Task: find which of 12 crystals that contain phosphorus has a maximum zone-centre phonon frequency without LO shift of 423.8 cm⁻¹, within 10.0 cm⁻¹. The maximum zone-centre phonon frequency without LO shift is calculated for one candidate at a time with PBE+D3 in CP2K 2026.2.

Earlier calculations give the following values of mean nearest-neighbour distance for the candidates.

\begin{tabular}{lr}
\hline
candidate & mean nearest-neighbour distance (Å) \\
\hline
Al2GaP3 (P3m1) & 2.371 \\
Ba2Ag2AsP (P-6m2) & 2.906 \\
AlTlAsP (P3m1) & 2.507 \\
Ga3In2As4P (R3m) & 2.484 \\
AlGa2As2P (I-4m2) & 2.429 \\
Ga2InSbP2 (P3m1) & 2.495 \\
P2Se3 (R-3m) & 2.573 \\
InBPN (P-6m2) & 1.980 \\
Al3InP4 (P-43m) & 2.402 \\
Bi4PBrO4 (C2/m) & 2.440 \\
Ba2Ag2BiP (P-6m2) & 3.008 \\
Al3AsP2 (P3m1) & 2.387 \\
\hline
\end{tabular}

For crystals that contain phosphorus, earlier results link a larger mean nearest-neighbour distance to a mostly lower maximum zone-centre phonon frequency without LO shift. The next candidate is chosen on that basis.

1. Ga2InSbP2 is calculated first and gives 327.9 cm⁻¹.
2. The result is too low. Al2GaP3, with a smaller mean nearest-neighbour distance (2.371 Å), follows and gives 446.1 cm⁻¹.
3. A straight line through the last two results puts the target at a mean nearest-neighbour distance of about 2.394 Å. Of the remaining candidates, Al3AsP2 (2.387 Å) is nearest. It gives 437.4 cm⁻¹.
4. Since the result is above target, Al3InP4 is chosen for its larger mean nearest-neighbour distance of 2.402 Å. It gives 425.7 cm⁻¹.

The search ends here with this crystal. Total: four runs.